Tuning the distance to the site's neighbours of VCrAs2 (Pmc2_1) through the share of As replaced by P

The aim of this part of the work was to locate the share of As replaced by P for which the distance to the site's neighbours of VCrAs2 (Pmc2_1) equals 2.4964 Å within a tolerance of 0.0030 Å. The calculations were carried out with PBEsol in the unnamed code. Since runs are possible only at 0, 6.25, 12.5 and 25 %, the answer is restricted to these values.

An initial calculation at 12.5 % yields 2.5039 Å.

The result lies above the target. Because one run alone does not indicate the direction of change, we carried out a second calculation at 6.25 %, which yields 2.5124 Å.

As the last step went in the wrong direction, we turned to the other side and calculated at 25 %, which gives 2.4952 Å.

This is close enough to the target of 2.4964 Å to fall within the tolerance, which ended the search.

Interpolation between the existing runs indicates that exactly 2.4964 Å corresponds to a setting of about 23.28 %.